A crystal with a work function of 4.8 eV (tolerance 0.1 eV) is sought among 12 films that contain silicon. Each candidate is calculated in turn, using PBEsol in Quantum ESPRESSO 7.5. For reference, the mean nearest-neighbour distance of each candidate, known from previous calculations, is tabulated here.

| candidate | crystal structure | film | mean nearest-neighbour distance (Å) |
|---|---|---|---|
| NiPtSiGe(100) | Pmn2_1 | 7.0 Å | 2.33 |
| TiSi(010) | Cmmm | 8.3 Å | 2.62 |
| ZrIr2MoSi2(100) | Pmn2_1 | 3.8 Å | 2.47 |
| TiNiSi2(100) | Pmn2_1 | 3.8 Å | 2.36 |
| CaNi2Si(10-10) | P6_3/mmc | 3.4 Å | 2.40 |
| SrScSi2Sn2(010) | Amm2 | 4.2 Å | 2.81 |
| W3MoSi8(010) | Immm | 3.9 Å | 2.49 |
| IrSi(100) | Pnma | 11.1 Å | 2.38 |
| TiTaCo2Si2(100) | Pmn2_1 | 5.5 Å | 2.35 |
| Ca2LiMgSi2(010) | – | 9 Å, Li at the surface | 2.78 |
| Al2Fe3Si3(010) | P-1 | 11.8 Å | 2.28 |
| HfTiSi2(010) | P2_1/m | 7.4 Å | 2.48 |

Earlier results for films that contain silicon show that those with a larger mean nearest-neighbour distance mostly have a smaller work function. This trend, which holds for films that contain silicon, was used to guide the choice.

The search begins with SrScSi2Sn2(010), which gives 3.3 eV.

To raise the value, CaNi2Si(10-10) is calculated (mean nearest-neighbour distance 2.40 Å, smaller): 3.8 eV.

The value falls short of the target. A smaller mean nearest-neighbour distance is chosen, that of Al2Fe3Si3(010) (2.28 Å), giving 4.8 eV.

This result meets the target of 4.8 eV, so the crystal sought has been found, after three runs.